Target: an elastic constant C44 of 144.04 GPa ± 5.00 GPa, sought among 14 crystals of space group R32. Each candidate is a separate PET-OMat-S calculation in UPET. Values of volume per atom from earlier calculations are listed for every candidate below.

| candidate | volume per atom (Å³) |
|---|---|
| Co3Au3O8 | 12.53 |
| Nb5Mo3 | 17.68 |
| Mn2FeTe3 | 21.59 |
| Mn3Fe8Co | 10.28 |
| V2Al3As3 | 15.89 |
| Au5Sb | 19.17 |
| CrCoO3 | 9.43 |
| Mg3V2As3 | 17.77 |
| Hf3Ti3N4 | 12.66 |
| W5Mo3 | 16.28 |
| Fe3Au3O8 | 12.96 |
| Nb3W5 | 17.27 |
| Nb3P2C | 14.81 |
| TaW2N3 | 10.59 |

Earlier results for crystals of space group R32 show that those with a larger volume per atom mostly have a lower elastic constant C44, and this guided the choice of candidates.

1. The search begins with Co3Au3O8, whose elastic constant C44 comes out at 37.90 GPa.
2. As the result falls short of the target, the next candidate has a smaller volume per atom. CrCoO3 (9.43 Å³) yields 143.83 GPa.

This crystal meets the target within the tolerance, and the search finished after two runs.